Using r2SCAN+D3(BJ) in VASP, we seek the strain along [010] under uniaxial stress for which the mean nearest-neighbour distance of MgSnO2 (Imma) comes to 2.019 Å, allowing a tolerance of 0.001 Å. Runs were possible at -3.6, -2.4, -1.2 and 0 % and at no other settings, which limits the question to these points.

Starting at 0 %, the calculation returns 2.039 Å. The value so far was too high. Because stretching a crystal usually moves its atoms apart, the next run used -2.4 %, which gave 2.025 Å. The straight line through the two latest points crosses the target at about -3.4 %, and the nearest available setting, -3.6 %, yields 2.019 Å. This lies within the tolerance, so the search ends here.